The question is which strain along [110] under uniaxial stress brings the volume per atom of Sr2HfNbO6 (P4/mmm) to 13.48 Å³ within 0.01 Å³. It is answered by runs with PET-OMAD-S in UPET 0.3.1. Results can be obtained at 0, +0.75, +1.5 and +2.25 % only.

A first calculation at 0 % yields 13.38 Å³. So far the value is too low. It is known that stretching a crystal usually gives it more volume. This points to +0.75 % as the next setting. The result is 13.44 Å³. A linear estimate from the last two runs puts the target at about +1.25 %. The closest setting on offer is +1.5 %. It gives 13.51 Å³. Neither +0.75 % nor +1.5 % gives a result within the tolerance. They are neighbours, and 13.48 Å³ lies between their results. The nearest is +1.5 %, with 13.51 Å³. A straight line between the two reaches the target at about +1.18 %.